Objective: a Young's modulus of 135.8 GPa ± 10.0 GPa among 11 crystals that contain scandium. Method: PET-OMat-S in UPET, one candidate per run. The candidates and their volumes per atom, as obtained in earlier calculations, are listed here.

<table>
<tr><th>candidate</th><th>structure</th><th>volume per atom (Å³)</th></tr>
<tr><td>ScAlN2</td><td>P4/mmm</td><td>10.2</td></tr>
<tr><td>ScIr2</td><td>cubic Laves</td><td>16.9</td></tr>
<tr><td>YScIn2N4</td><td>Fmmm</td><td>13.1</td></tr>
<tr><td>Sc5RuN6</td><td>P-3m1</td><td>11.2</td></tr>
<tr><td>Sc3GaC</td><td>Pm-3m</td><td>18.0</td></tr>
<tr><td>ScCd2</td><td>I4_1/amd</td><td>22.0</td></tr>
<tr><td>Sc3SnB</td><td>Pm-3m</td><td>20.2</td></tr>
<tr><td>ScTaB2</td><td>Pmn2_1</td><td>12.1</td></tr>
<tr><td>MgSc</td><td>CsCl type</td><td>23.3</td></tr>
<tr><td>ScH2</td><td>fluorite</td><td>9.1</td></tr>
<tr><td>ScAlN2</td><td>R-3m</td><td>10.0</td></tr>
</table>

Guiding rule, from earlier results for crystals that contain scandium: the volume per atom and the Young's modulus mostly move in opposite directions, so a larger volume per atom points to a lower Young's modulus. Run 1: Sc3GaC, 193.8 GPa. This is too high, so a crystal with a larger volume per atom is next: Sc3SnB, with 20.2 Å³. It gives 164.0 GPa. Fitting a straight line to the last two results gives a volume per atom near 22.3 Å³. ScCd2, with 22.0 Å³, is closest among those left and returns 50.5 GPa. Search stopped. Judging by the results and the rule that guided the search, the volume per atom of the wanted crystal should lie between 20.2 Å³ and 22.0 Å³. None of the candidates left untried has a volume per atom in that range. The closest result came from Sc3SnB, at 164.0 GPa. In total, three runs were made.